This section searches 10 crystals that contain molybdenum for a minimum direct gap of 0.949 eV, with a tolerance of 0.020 eV. The minimum direct gap of each candidate is computed in turn with GPAW at the PBE level. Before the calculations, the structures were relaxed using rev-vdW-DF2.

The following table gives the known mean atomic mass of every candidate.

| candidate | structure | mean atomic mass (u) |
|---|---|---|
| MoBr2O2 | Cc | 57.55 |
| WMo3Te8 | P-6m2 | 124.37 |
| WMo3Te5Se3 | P3m1 | 112.22 |
| WMo3Te8 | Pmm2 | 124.37 |
| WMo3Te5S3 | Pm | 100.49 |
| Mo4Te5Se3 | Pm | 104.89 |
| Mo4Te6SeS | Pm | 105.04 |
| WMoSe4 | P-6m2 | 99.28 |
| WMoS4 | P-6m2 | 68.01 |
| WMoTe4 | P-6m2 | 131.70 |

For crystals that contain molybdenum, earlier results indicate that the minimum direct gap is mostly smaller when the mean atomic mass is higher. This rule guided the next choice. For the first candidate, WMo3Te5Se3, the result is 0.587 eV. Since the value is too low, the next candidate should have a lower mean atomic mass. WMoSe4 (99.28 u) is chosen and gives 1.266 eV. A straight line through the last two results puts the target at a mean atomic mass of about 105.32 u. Of the crystals left, Mo4Te6SeS comes nearest, at 105.04 u, and gives 0.671 eV. A straight line through the last two results puts the target at a mean atomic mass of about 102.35 u. Of the candidates left, WMo3Te5S3 comes nearest, with 100.49 u, and it gives 0.954 eV. WMo3Te5S3 meets the target with 0.954 eV.